# Which pressure gives Tc (hcp) the wanted mean nearest-neighbour distance

The aim is to find the pressure at which Tc (hcp) has a mean nearest-neighbour distance of 2.6475 Å, to within 0.0020 Å. Calculations use SCAN in VASP. The setting can take the values 0, 5, 10 and 20 GPa, and runs at intermediate settings are not possible.

We start at 0 GPa and obtain 2.6947 Å. The current result is too high, and pressure usually brings the atoms closer together. The search accordingly continues with 5 GPa and obtains 2.6819 Å.

A straight line through the last two runs reaches the target at about 18.4 GPa. The nearest available setting is 20 GPa, which gives 2.6477 Å. The result is close enough to 2.6475 Å, and no further runs are needed.

The table below lists all runs described above, in the order in which they were made.

```
pressure (GPa)  mean nearest-neighbour distance (Å)
0                                            2.6947
5                                            2.6819
20                                           2.6477
```